## Picking out one of the crystals that contain lithium by its minimum direct gap

So here's the problem: of 10 crystals that contain lithium, which one has a minimum direct gap of 1.492 eV, to within 0.100 eV? We'll compute the minimum direct gap one candidate at a time, with PBE+D3(BJ) in VASP 6.6.1. We took the structures as relaxed with PBE and then ran the calculations on them. For each candidate the mean atomic mass is already available, as listed below.

```
candidate            mean atomic mass (u)
LiAg3Cl4 (C2/m)                      59.0
SrLi8CdB4O12 (P2/m)                  18.9
Li2GeO3 (Cmc2_1)                     22.4
Na2LiGaAs2 (Cmce)                    45.4
LiBS2 (I-42d)                        20.5
Ca4LiGaAs4 (Cm)                      53.7
LiBiI4 (Imma)                       120.6
Cs5LiS6 (Amm2)                       72.0
Li3AgBrCl3 (I4mm)                    39.4
Li3As (Fm-3m)                        23.9
```

Among crystals that contain lithium, a higher mean atomic mass has mostly gone with a smaller minimum direct gap in earlier results, so we can use the mean atomic mass as a guide. For the first run we take Li3AgBrCl3 and get 3.234 eV. Too high. We go to a higher mean atomic mass and take Cs5LiS6, whose mean atomic mass is 72.0 u. That gives 1.464 eV. Since the result is within the tolerance of the target value, this is the crystal we wanted.